The task is to find, among 12 crystals of three elements, a crystal whose volume per atom is 18.1 Å³, within 0.5 Å³. Each candidate is calculated in turn with r2SCAN+rVV10 as implemented in VASP 6.6.1.

As a guide, the known values of the mean atomic mass are listed below for each candidate.

```
candidate          mean atomic mass (u)
TiV2S6 (P-31m)                    38.01
Hf2CS2 (I4/mmm)                   86.62
Li2GaRh (F-43m)                   46.63
GeSn3Se4 (Pm-3m)                  93.08
Ga2IN (P-6m2)                     70.09
GeSnS3 (P2_1/c)                   57.50
HfSnSe4 (P-3m1)                  102.18
Sc2Ge2Te5 (P-3m1)                 97.02
GePb3C4 (Pmm2)                    92.78
ScHfSb (P4/nmm)                  115.07
YInN2 (P4/mmm)                    57.94
W3MoS8 (P-6m2)                    75.33
```

Among crystals of three elements, a higher mean atomic mass has mostly gone together with a larger volume per atom in earlier results, and the choice of candidates is guided by this.

The first candidate is YInN2, with a volume per atom of 13.7 Å³.

Because this is too low, the search moves to W3MoS8, a crystal with a higher mean atomic mass of 75.33 u. Its result is 18.1 Å³.

This crystal is therefore the one that was sought, and the search ends after two runs.